In this exercise, we look for the pressure at which InAlN2 (P-6m2) has a minimum direct gap of 2.762 eV, to within 0.030 eV. The calculations use HSE06@PBE in GPAW 26.7.0. All calculations start from structures relaxed beforehand with r2SCAN. The available runs cover 0, 4, 8 and 16 GPa, and no other settings.

At 4 GPa, the first calculation gives 2.579 eV. That is too low. One run does not show which way to go, so the second run is at 0 GPa. It gives 2.390 eV.

Drawing a straight line through the last two results, we expect the target at about 7.9 GPa. We run at the closest available setting, 8 GPa, and get 2.747 eV. That meets the target of 2.762 eV within the tolerance, and the search ends.